# Biaxial strain in the (001) plane as a means to set the strain normal to the plane of NiPtSiGe (Pmc2_1)

We determine, with PBEsol in VASP 6.6.1, the biaxial strain in the (001) plane at which NiPtSiGe (Pmc2_1) attains a strain normal to the plane of -0.5 % to within 0.1 %. The accessible settings are restricted to -1, -0.5, +0.5 and +1 %.

The run at -0.5 % returns 0.5 %. The value is too high. Since a crystal that is stretched in a plane usually gets thinner across it, the next setting is +0.5 %, which gives -0.5 %. With this result within tolerance, the search for -0.5 % ends.